Which of 10 crystals that contain tin has an effective hole mass of 0.514 mₑ, to within 0.030 mₑ, is determined by calculating one candidate after another with PBE+D3(BJ) in VASP 6.6.1.

Earlier calculations provide the minimum direct gap of every candidate, as summarised in the table below.

| candidate | minimum direct gap (eV) |
|---|---|
| Sn5Se2S8 (P-3m1) | 1.2 |
| MgSnO2 (P4/nmm) | 1.7 |
| ZnCd2SnO4 (Pmm2) | 1.5 |
| PtSnSeS3 (Pm) | 0.9 |
| Pt2Sn2SeS7 (P3m1) | 1.2 |
| SnPbP2 (P3m1) | 0.8 |
| ZrHfSn2S8 (Pm) | 1.2 |
| HfSn4S10 (C2/m) | 1.0 |
| Zn2CdSnO4 (Imm2) | 1.1 |
| CdSnO2 (Imma) | 1.0 |

For crystals that contain tin, a larger minimum direct gap has been found in earlier results to go mostly with a larger effective hole mass, and the selection was guided accordingly.

For MgSnO2, the first candidate, the effective hole mass is calculated to be 0.711 mₑ.

As the value exceeds the target, a candidate with a smaller minimum direct gap is chosen, namely ZnCd2SnO4 (1.5 eV), which yields 4.180 mₑ.

The result for ZnCd2SnO4 departs from the target despite the rule of thumb. Since the minimum direct gap is evidently not all that matters, the search is continued with the remaining candidates. A crystal with a smaller minimum direct gap is required because the result lies above the target. SnPbP2, with a minimum direct gap of 0.8 eV, is calculated next and gives 0.401 mₑ.

From a linear estimate, a minimum direct gap of about 0.8 eV is expected to give the target. The calculation is therefore performed for PtSnSeS3 (0.9 eV), the closest remaining candidate, giving 0.396 mₑ.

Against the expected tendency, PtSnSeS3 gives a value further from the target, so the minimum direct gap cannot be the sole criterion. Further calculations are performed. Since the value is too low, the search moves to a larger minimum direct gap. For HfSn4S10, with 1.0 eV, 0.511 mₑ is obtained.

As this value lies within the tolerance of the target, the search among the crystals was concluded with this candidate.